We determine, with PBEsol in Quantum ESPRESSO, the biaxial strain in the (001) plane at which LiI (rock salt) attains an electronic permittivity of 4.43 to within 0.01. The accessible settings are restricted to -3, -2, -1 and 0 %.

The run at 0 % returns 4.34.

The opening run at an extreme setting came out too low, which leaves settings on one side only. At -1 %, the value is 4.38.

The last two results, joined by a straight line, meet the target near -2.2 %. At -2 %, the closest available setting, the value is 4.42.

This is within tolerance, and the search ends.